### Searching crystals that contain tellurium for a given effective hole mass

The aim is a crystal with an effective hole mass of 0.637 mₑ, within 0.020 mₑ, chosen from 13 crystals that contain tellurium. Candidates are calculated one by one with PBE in ABINIT 10.8.3. Earlier calculations give me the minimum direct gap for each candidate, as follows.

```
candidate             minimum direct gap (eV)
LiYTeO (P3m1)                             0.7
MgTe (zinc blende)                        2.3
MgZnTe2 (P3m1)                            1.4
K2TeBr6 (Fm-3m)                           2.2
Zn3Te2S (I-4m2)                           1.0
CdTe (wurtzite)                           0.6
MgZn2TeS2 (P3m1)                          0.5
Mg2Te3C2O3 (C2)                           1.2
MgZn5Cd2Te8 (P3m1)                        0.9
BeTe (zinc blende)                        3.6
Li2Te (antifluorite)                      3.1
MgCdTeS (R3m)                             0.8
CdPbTe2 (P3m1)                            1.3
```

I rely on a pattern seen earlier for crystals that contain tellurium: those with a larger minimum direct gap mostly show a larger effective hole mass.

Starting with MgZn2TeS2, I get 0.274 mₑ.

The value falls short, so I look for a larger minimum direct gap and pick MgZnTe2, at 1.4 eV. Its result is 0.291 mₑ.

Since the value lies below the target, I choose a crystal with a larger minimum direct gap. This is K2TeBr6 (2.2 eV), which gives 1.744 mₑ.

After three runs, I have to stop the search here. From the results so far and the rule that guided it, the crystal I want should have a minimum direct gap between 1.4 eV and 2.2 eV, but none of the candidates I have not yet tried falls in that range. The closest I came was MgZnTe2, with 0.291 mₑ.